We want to find the pressure at which the density of K2BaGeO4 (I-4) reaches 4.744 g/cm³, within 0.050 g/cm³. We answer this with calculations using PBEsol in Quantum ESPRESSO. The runs are limited to 0, 3, 6 and 12 GPa.

At 0 GPa, the first run gives 3.665 g/cm³.

It is known that pressure raises the density. The current value is too low, so the next setting was 6 GPa. This run gave 4.342 g/cm³.

We draw a straight line through the last two results. It meets the target at about 9.6 GPa. So we run at 12 GPa, the closest available setting, and get 4.710 g/cm³.

This result is within the tolerance. The search took three runs in total.